### Searching crystals of two elements for a target minimum direct gap

This search looks for a minimum direct gap of 5.24 eV, within 0.30 eV, among 12 crystals of two elements, calculating one candidate at a time with HSEsol in VASP. Structures come from a prior relaxation with PBEsol.

For guidance, the mean atomic mass of each candidate is given here.

| candidate | structure | mean atomic mass (u) |
|---|---|---|
| La2O3 | P-3m1 | 65 |
| WO3 | ReO3 type | 58 |
| SiO2 | P3_221 | 20 |
| MgF2 | rutile | 21 |
| SiGe | wurtzite | 50 |
| OsSe2 | Pnnm | 116 |
| SnC | wurtzite | 65 |
| Sc2O3 | R3m | 28 |
| ZnSe | zinc blende | 72 |
| HgS | wurtzite | 116 |
| Ag2O | Pn-3m | 77 |
| ZnTe | P6_3mc | 96 |

The choice draws on earlier results for crystals of two elements: there, a higher mean atomic mass usually comes with a smaller minimum direct gap.

1. Candidate one is HgS, at 0.40 eV.
2. Too low, so the search moves to a lower mean atomic mass and takes WO3 (58 u), which yields 2.46 eV.
3. Below the target. Next is Sc2O3, whose mean atomic mass is lower at 28 u, giving 5.23 eV.

This is the crystal the search was looking for.